A search for minimum direct gap among crystals of space group Pmm2 that contain phosphorus

Which of 10 crystals of space group Pmm2 that contain phosphorus has a minimum direct gap of 0.5 eV, within 0.1 eV? The minimum direct gap is calculated with PBE in GPAW, one candidate at a time. For the record, PBEsol was used to relax the crystal structures before these values were calculated.

For every candidate, the mean atomic mass is known in advance, as the table shows.

```
candidate,mean atomic mass (u)
Al2In4AsP5,62
Al2In4As3P3,69
GaIn3AsP3,73
Al8SbAs6P,51
Al4As3P,45
Al2In2AsP3,56
AlInAsP,62
Ga4SbAs2P,73
Al4Bi2SbP,85
Al5InAs4P2,51
```

The choice is guided by a trend seen earlier for crystals of space group Pmm2 that contain phosphorus: those with a higher mean atomic mass tend to have a smaller minimum direct gap.

1. The search opens with Al2In4As3P3, and the result is 0.7 eV.
2. That is too high, so a crystal with a higher mean atomic mass is next: GaIn3AsP3, whose mean atomic mass is 73 u. It gives 0.5 eV.

This crystal meets the target, so the search is done.